The question is which pressure brings the volume per atom of RbHf2GaO6 (P4/mmm) to 13.79 Å³, within 0.04 Å³. Calculations with PBEsol in Quantum ESPRESSO answer it. The available settings are 0, 2.5, 5, 7.5 and 10 GPa. No others can be run.

The search starts at 0 GPa. The result is 14.32 Å³. The value so far is too high. It is known that pressure lowers the volume per atom. This points to 5 GPa. The run there gave 13.89 Å³. The direction was right, the step too short. So the search continues to 10 GPa. The result is 13.52 Å³. The linear estimate from the last two runs is about 6.4 GPa. The closest setting on offer is 7.5 GPa. The result is 13.70 Å³. The search ends without a match. The target of 13.79 Å³ lies between the results for 5 GPa and 7.5 GPa. Both results fall outside the tolerance. 7.5 GPa comes closest, with 13.70 Å³. Linear interpolation puts the target at about 6.3 GPa.